Finding the biaxial strain in the (001) plane that gives Ti3Al8Mo (Imm2) a desired in-plane stress

At which biaxial strain in the (001) plane does the in-plane stress of Ti3Al8Mo (Imm2) come to -8.4 GPa, within a tolerance of 0.7 GPa? To answer this, a series of r2SCAN calculations was run in VASP. Calculations are available only at -3, -1.5, +1.5 and +3 %, so the answer can be given only in terms of these settings.

At -1.5 %, the initial run produces -3.8 GPa.

It is established that more stretching needs more tensile stress. As the value found up to this point is too high, the search continued at -3 %, where the calculation gave -8.3 GPa.

This lies within the tolerance of the target, and the search therefore ends here.